This search aims to find the biaxial strain in the (11-20) plane at which InP (wurtzite) attains an effective electron mass of 0.170 mₑ, to within 0.005 mₑ, using mBJ calculations in VASP. The crystal structures used here had been relaxed beforehand with a different method, PBEsol. Only the settings -3, -2, -1 and 0 % were available for the calculations, and any answer must be drawn from them.

A first calculation at 0 % gives 0.128 mₑ. With the first run at a limit of the range and its value too low, the search could move in one direction only. It turned next to -2 %, and the result was 0.172 mₑ. This meets the target of 0.170 mₑ within the tolerance, and the search stops. Interpolated between the calculated settings, the point giving exactly 0.170 mₑ lies at about -1.91 %.